## Selecting one of the crystals of space group P6/mmm by its density

Among 14 crystals of space group P6/mmm, we look for one with a density of 3.85 g/cm³ ± 0.50 g/cm³. Candidates are calculated one by one with PBE in the unnamed plane-wave code. Known values of mean atomic mass for all candidates:

| candidate | mean atomic mass (u) |
|---|---|
| BeSe2 | 55.65 |
| Ba2Ca | 104.91 |
| Na2Sc | 30.31 |
| Hf2W | 180.27 |
| TlSe2 | 120.77 |
| AuOs3 | 191.91 |
| Zr3O2 | 61.13 |
| CuPt2 | 151.24 |
| Ta2AlN2 | 83.38 |
| GaPt2F | 119.72 |
| GaCo | 64.33 |
| ZnC4 | 22.68 |
| Cs2Y | 118.24 |
| Sn2As2Te | 102.97 |

Earlier results for crystals of space group P6/mmm show that those with a higher mean atomic mass mostly have a higher density. This guides the choice.

We begin with Zr3O2. Its density comes out as 6.16 g/cm³.

Since the value exceeds the target, we pick Na2Sc, with a lower mean atomic mass of 30.31 u. Its result is 1.65 g/cm³.

A straight line through the two latest results reaches the target at a mean atomic mass near 45.34 u. BeSe2 has the closest mean atomic mass of the remaining crystals, 55.65 u, and yields 3.60 g/cm³.

The result meets the target, so this crystal ends the search.